Which of the crystals of space group P-3m1 has the wanted elastic constant C11

Goal: find among 14 crystals of space group P-3m1 one with an elastic constant C11 of 237.6 GPa within 20.0 GPa. Candidates are calculated one after another using PET-OMAD-S in UPET 0.3.1.

Earlier calculations give the volume per atom for every candidate. These values are listed here.

| candidate | volume per atom (Å³) |
|---|---|
| Zr2RuN3 | 10.87 |
| GaIn2N3 | 11.53 |
| CaHg2Bi2 | 29.49 |
| YNbBe2SiGe | 14.91 |
| Ge3Te2S | 23.36 |
| SrMg2Si2 | 25.48 |
| TaMo3N4 | 10.00 |
| YNbBe2Ge2 | 15.19 |
| Ba2SnS3 | 29.29 |
| CaMg2Bi2 | 29.45 |
| AlIn2As3 | 21.05 |
| LiCu2AgTe2 | 18.75 |
| NiCuSb2 | 17.90 |
| Zn2PbN2 | 13.63 |

The search relies on earlier results for crystals of space group P-3m1. In these, the elastic constant C11 is mostly lower where the volume per atom is larger.

1. CaHg2Bi2 is calculated first. It gives 64.8 GPa.
2. That is too low. Next comes a crystal with a smaller volume per atom: AlIn2As3, at 21.05 Å³. It gives 106.5 GPa.
3. The result is below the target. YNbBe2SiGe has a smaller volume per atom (14.91 Å³) and is tried next. It gives 291.0 GPa.
4. Linear estimate: volume per atom about 16.69 Å³. Closest left: NiCuSb2, at 17.90 Å³. Value: 146.9 GPa.
5. The two latest results on a straight line point to a volume per atom near 16.02 Å³. Of the remaining crystals, YNbBe2Ge2 is closest, with 15.19 Å³. It gives 276.4 GPa.

Search closed with no hit. Lower bound on volume per atom: 15.19 Å³. Upper bound: 17.90 Å³. Both come from the results so far and the rule behind the search. The untried candidates all lie outside these bounds. Nearest result: YNbBe2Ge2, 276.4 GPa.